Using GPAW with HSE06@PBE, we search for the strain along [001] under uniaxial stress that brings the minimum direct gap of LaLuAl2O6 (I-42m) to 5.28 eV within 0.02 eV. All structures had been relaxed with PBE prior to these calculations. Runs can be carried out only at 0, +1.2, +2.4 and +3.6 %, with no intermediate settings.

A first calculation at 0 % returns 5.62 eV. The first run used a setting at one end of the available range and gave a value above the target, so only settings on one side remain. The next run, at +1.2 %, gives 5.51 eV.

A linear estimate from the last two points places the target near +3.7 %. We run the closest setting, +3.6 %, and obtain 5.29 eV. This lies within the tolerance, and the search ends after three runs.

The table below summarizes every run in chronological order.

```
strain (%),minimum direct gap (eV)
0,5.62
1.2,5.51
3.6,5.29
```